Which of 13 films with (111) faces has a surface energy of 2.755 J/m², within 0.080 J/m²? We calculate the surface energy with PBEsol in the unnamed plane-wave code, one candidate at a time.

The following table collects the mean nearest-neighbour distance of each candidate from earlier calculations.

```
candidate      crystal structure    film  mean nearest-neighbour distance (Å)
AlFe3(111)            Cu3Au type  10.4 Å                                 2.48
Sc6In2O(111)               Fm-3m   5.1 Å                                 2.40
YSn3(111)             Cu3Au type   8.1 Å                                 3.18
In8Ag3Au(111)              Pm-3m   7.6 Å                                 2.81
NaPb3(111)            Cu3Au type  14.0 Å                                 3.35
Th3Y(111)             Cu3Au type  11.5 Å                                 3.42
ThTl3(111)            Cu3Au type   8.2 Å                                 3.25
Fe3Pt(111)            Cu3Au type   8.5 Å                                 2.57
HfRh3(111)            Cu3Au type  11.2 Å                                 2.70
CoSi2(111)              fluorite  18.4 Å                                 2.29
TiCo3(111)            Cu3Au type   4.1 Å                                 2.40
NbCd3(111)            Cu3Au type   7.3 Å                                 2.94
MnBe3(111)            Cu3Au type   7.4 Å                                 2.18
```

Earlier results tell us something helpful about films with (111) faces: those with a larger mean nearest-neighbour distance mostly have a lower surface energy. We let this guide the search.

Starting with YSn3(111), we get a surface energy of 0.539 J/m². The result is below the target. Following the rule of thumb, we move to a smaller mean nearest-neighbour distance and choose MnBe3(111) (2.18 Å), which gives 2.740 J/m². This crystal matches the target closely enough, and the search is complete.